Using VASP with PBEsol, a series of runs for Ir (fcc) was made to locate the pressure that gives an elastic constant C44 of 294.1 GPa to within 2.0 GPa. Runs are restricted to 0, 4, 8 and 12 GPa.

The search begins at 0 GPa, where the result is 283.7 GPa.

Here the opening run sat at a limit of the range and came out too low. The search therefore turns to the remaining side, where 4 GPa gives 295.0 GPa. With this value inside the tolerance, the search is complete.